Among 15 crystals that contain vanadium, we seek one whose formation energy is -2.2252 eV/atom within 0.1000 eV/atom, calculating candidates one by one with PBE in Quantum ESPRESSO. Values of the mean nearest-neighbour distance, known from earlier calculations, are given for each candidate in the table below.

| candidate | mean nearest-neighbour distance (Å) |
|---|---|
| NaLaVO4 (I4mm) | 2.0444 |
| VPbSe3 (P6_3/mmc) | 2.6831 |
| BiVO4 (P-4m2) | 2.0421 |
| VO2 (Pnma) | 1.8305 |
| V2CdP4O14 (P-1) | 1.6128 |
| La3V3Tl2C2 (P-4m2) | 2.4641 |
| VAl3O6 (R3) | 1.8899 |
| V6BiSb (P-6m2) | 2.5765 |
| V4CN3 (Cmmm) | 2.0357 |
| HfVO4 (P2_1) | 1.9217 |
| NbV (CsCl type) | 2.7426 |
| Ti3VWC5 (R3m) | 2.1425 |
| HfV2O6 (C222) | 1.7994 |
| V3WO8 (Cmmm) | 1.9365 |
| VCoNiSi6 (I4mm) | 2.3415 |

The choice is guided by earlier results for crystals that contain vanadium: in these, a larger mean nearest-neighbour distance mostly comes with a higher formation energy.

1. First, VAl3O6 is calculated, giving a formation energy of -2.7334 eV/atom.
2. The value is too low, which points to a larger mean nearest-neighbour distance. The next candidate, BiVO4 at 2.0421 Å, gives -1.3918 eV/atom.
3. From a linear estimate, the target should correspond to a mean nearest-neighbour distance of about 1.9476 Å. Next is V3WO8, whose mean nearest-neighbour distance of 1.9365 Å is nearest to that, giving -2.2770 eV/atom.

The search therefore ends here, with this crystal as the one sought.